A search over pressure for a target linear thermal expansion coefficient at 300 K in MgS (rock salt)

We want to find the pressure at which MgS (rock salt) has a linear thermal expansion coefficient at 300 K of 9.2 ×10⁻⁶/K, to within 0.4 ×10⁻⁶/K. The calculations are done with PBEsol in VASP 6.6.1. The runs can only be carried out at the following settings: 0, 5, 10 and 15 GPa.

At 0 GPa, the first calculation gives 15.0 ×10⁻⁶/K. Because the opening run was made at an extreme setting and already gave a value that is too high, the search can only move in one direction. We continue with 5 GPa, which yields 11.2 ×10⁻⁶/K. Since the last step moved toward the target but fell short, we continue in the same direction to 10 GPa, which yields 9.0 ×10⁻⁶/K. The result is within the tolerance, which completes the search. In total we made three runs. Between the runs, an interpolation puts the exact target of 9.2 ×10⁻⁶/K near 9.55 GPa.

The table that follows records each run in turn, in the order of execution.

\begin{tabular}{lr}
\hline
pressure (GPa) & linear thermal expansion at 300 K (×10⁻⁶/K) \\
\hline
0 & 15.0 \\
5 & 11.2 \\
10 & 9.0 \\
\hline
\end{tabular}